Find, with PBEsol in GPAW, the biaxial strain in the (100) plane that gives Ga2CuAgSe4 (I-4) a volume per atom of 23.140 Å³ within 0.010 Å³. Only the settings -0.5, 0, +0.5 and +1 % are available for runs.

A first run at -0.5 % yields 22.981 Å³. Stretching a crystal usually gives it more volume. With the value too low, the search moves to +0.5 %, which gives 23.141 Å³. This is within the tolerance of the target, so the search ends. An interpolation between the runs gives about +0.494 % for exactly 23.140 Å³.